## Finding the biaxial strain in its plane that gives VReS4 (single layer) a target ionisation energy

At what biaxial strain in its plane does the ionisation energy of VReS4 (single layer) come to 5.707 eV, within 0.006 eV? To find out, we ran r2SCAN calculations in VASP at several settings. Only the settings -2, -1, 0, +1 and +2 % are available for runs, so the search is limited to these.

At 0 %, the first calculation yields 5.778 eV. Since the value is too high and one point alone gives no direction, we try -1 % next, which yields 5.815 eV. From a straight line through the previous two points, the target should lie at roughly +1.9 %. Running at the nearest setting, +2 %, gives 5.711 eV. That is close enough to the target of 5.707 eV, and no further runs are needed.